Locating the biaxial strain in the (11-20) plane at which CoNiSi4 (R-3m) attains a required mean nearest-neighbour distance

We sought the biaxial strain in the (11-20) plane at which the mean nearest-neighbour distance of CoNiSi4 (R-3m) reaches 2.263 Å, within 0.002 Å, using PBE calculations in VASP. Runs are available at -2.4, -1.6, -0.8 and 0 % and at no other settings.

The initial setting of 0 % results in 2.301 Å.

Given that stretching a crystal usually moves its atoms apart, and that the value found so far is too high, the search continues at −0.8 %. The result there is 2.288 Å.

A linear estimate based on the last two points places the target near −2.34 %. We therefore ran at −2.4 %, the closest setting available, and obtained 2.264 Å.

This lies within the tolerance, and the search ends here.